Searching over the strain along [010] under uniaxial stress for a wanted volume per atom in TiO2 (Pbcn)

The target for TiO2 (Pbcn) is a volume per atom of 9.94 Å³, within 0.01 Å³. The setting to find is the strain along [010] under uniaxial stress, and Buckingham calculations in LAMMPS 22 Jul 2025 are used for it. Calculations can be done at -3, -2, -1 and 0 % and at no other setting.

Run one is at 0 % and yields 10.00 Å³. So far the result is too high. We know that stretching a crystal usually gives it more volume. That points to −2 %, which gives 9.94 Å³. Close enough to the target of 9.94 Å³. The search ends after two runs.